Looking through crystals of space group Pbcn that contain oxygen for a given mean nearest-neighbour distance

This entry searches 9 crystals of space group Pbcn that contain oxygen for one with a mean nearest-neighbour distance of 1.78 Å, allowing 0.01 Å. I calculate candidates in turn with SevenNet-0, using SevenNet. The following table gives the known mean atomic mass for every candidate.

<table>
<tr><th>candidate</th><th>mean atomic mass (u)</th></tr>
<tr><td>SiO2</td><td>20</td></tr>
<tr><td>WO3</td><td>58</td></tr>
<tr><td>Y2O3</td><td>45</td></tr>
<tr><td>GeO2</td><td>35</td></tr>
<tr><td>PbO2</td><td>80</td></tr>
<tr><td>TaAlO4</td><td>45</td></tr>
<tr><td>TiO2</td><td>27</td></tr>
<tr><td>NbAlO4</td><td>31</td></tr>
<tr><td>SnO2</td><td>50</td></tr>
</table>

For crystals of space group Pbcn that contain oxygen, earlier results suggest that a higher mean atomic mass mostly goes with a larger mean nearest-neighbour distance, and the choice of candidates follows this.

NbAlO4 is calculated first and gives 1.90 Å.

The result is above the target. I turn to a crystal with a lower mean atomic mass, SiO2 (20 u), which gives 1.78 Å.

That matches the target of 1.78 Å, and the search stops after two runs.